Question: which of 10 crystals of space group P4/mmm has a mean nearest-neighbour distance of 2.4654 Å, within 0.0300 Å? The mean nearest-neighbour distance is calculated with PBEsol in GPAW 26.7.0, one candidate at a time.

For every candidate, the mean atomic mass is already known. It is listed below.

| candidate | mean atomic mass (u) |
|---|---|
| Zn2CrFe | 59.65 |
| Y2BiAs | 115.43 |
| KSn2BiO6 | 58.15 |
| HgPbBi2 | 206.44 |
| AgPd | 107.15 |
| PtW | 189.46 |
| Sn3PbF12 | 49.46 |
| Ti2AlPt | 79.45 |
| AlCo2Mo | 60.20 |
| Ta2CN | 96.98 |

For crystals of space group P4/mmm, mean atomic mass and mean nearest-neighbour distance mostly rise together: a higher mean atomic mass, a larger mean nearest-neighbour distance. This guides which candidate comes next.

The search starts with AgPd. The result is 2.7812 Å. Too high. Next is a crystal with a lower mean atomic mass, AlCo2Mo at 60.20 u. Result: 2.4788 Å. This is the one that was looked for, with the target of 2.4654 Å met.